The task is to find, among 8 crystals that contain copper, a crystal whose effective electron mass is 1.76 mₑ within 0.04 mₑ. Calculations with optB88-vdW in VASP treat one candidate after another. Before these calculations, the crystal structures had been relaxed with PBEsol. Previous calculations supply the following values of minimum direct gap:

| candidate | minimum direct gap (eV) |
|---|---|
| MgCu2SnS4 (I-4) | 0.4 |
| CuScO2 (P6_3/mmc) | 2.4 |
| NbCu3S4 (P-43m) | 2.1 |
| TaCu3S4 (P-43m) | 2.4 |
| YCuSO (R3m) | 1.1 |
| TaCuS3 (Pnma) | 0.4 |
| VCu3S4 (P-43m) | 1.4 |
| Cs2CuBiCl6 (Fm-3m) | 1.8 |

Previous work on crystals that contain copper shows that their minimum direct gaps and effective electron masses mostly increase together, which guides the selection.

1. First comes TaCuS3, whose effective electron mass is 0.85 mₑ.
2. This is too low, so a crystal with a larger minimum direct gap is next: VCu3S4, with 1.4 eV. It gives 1.74 mₑ.

That settles the search: this crystal is the one wanted.